Here, 10 crystals that contain cobalt are candidates for a volume per atom of 13.875 Å³, with a tolerance of 0.100 Å³. Their volumes per atom are calculated singly with PBEsol, run in VASP 6.6.1, until one fits.

Each candidate's mean atomic mass is known from the outset and appears in the table below.

| candidate | mean atomic mass (u) |
|---|---|
| CaCoO2 (P4/mmm) | 33 |
| CoNiPt (P3m1) | 104 |
| ZnCo3Au3Pd (P4mm) | 117 |
| Co3Ni3N2 (P321) | 48 |
| CoMo (P4/mmm) | 77 |
| FeCo2Ni5 (Pm) | 58 |
| GaFe3Co4 (P4/mmm) | 59 |
| MnFeCo2Ni (Fmm2) | 57 |
| MnCo2Ni2Pt3 (P4mm) | 109 |
| KZn9Co2 (P6/mmm) | 62 |

Earlier results for crystals that contain cobalt show that those with a higher mean atomic mass mostly also have a larger volume per atom, and this guides the choice among the candidates.

Beginning with MnCo2Ni2Pt3, the volume per atom is found to be 12.351 Å³.

The last result lies below the target, which points to a crystal with a higher mean atomic mass. ZnCo3Au3Pd, at 117 u, produces 13.868 Å³.

At 13.868 Å³, the value for ZnCo3Au3Pd satisfies the requirement, after two runs in all.